For ScHf2Nb (Pmm2), we search for the biaxial strain in the (001) plane that brings the volume per atom to 20.50 Å³, accepting any result within 0.04 Å³. All runs use PBEsol in GPAW 26.7.0. Runs are available at -3, -2, -1 and 0 % and at no other settings.

Starting at 0 %, we get a result of 20.79 Å³.

The value obtained so far is too high. Since stretching a crystal usually gives it more volume, the next run uses -1 %, which gives 20.58 Å³.

The result moved the right way but is still short of the target, so we go on to -2 %, which gives 20.36 Å³.

We therefore have to stop without a setting that meets the target. The results for -2 % and -1 % bracket the target of 20.50 Å³, but both miss the tolerance. -1 % comes closest, giving 20.58 Å³. A straight line between the two results crosses the target at about -1.4 %.